## Adjustment of share of Hf replaced by Zr to a target density in HfSe3 (P2_1/m)

This section determines, by calculation with r2SCAN+D3(BJ) in the unnamed code, the share of Hf replaced by Zr that gives HfSe3 (P2_1/m) a density of 6.32 g/cm³ to within 0.08 g/cm³. At settings other than 0, 25, 50, 75 and 100 %, no runs could be done.

At 0 %, the first calculation yields 7.32 g/cm³. At the outermost setting the first result exceeds the target. The remaining candidates all lie on one side of it, so 25 % follows, with the result 6.90 g/cm³.

A straight line through the last two runs reaches the target at about 60 %. The nearest available setting is 50 %, which gives 6.49 g/cm³. The last step went in the right direction but not far enough. The next run is at 75 %, further along, and gives 6.09 g/cm³. The search ends without a setting that satisfies the tolerance. The results for 50 % and 75 %, which are neighbours in the available range, enclose the target of 6.32 g/cm³. The closer one belongs to 50 % and equals 6.49 g/cm³. The linear estimate for the target is 61 %.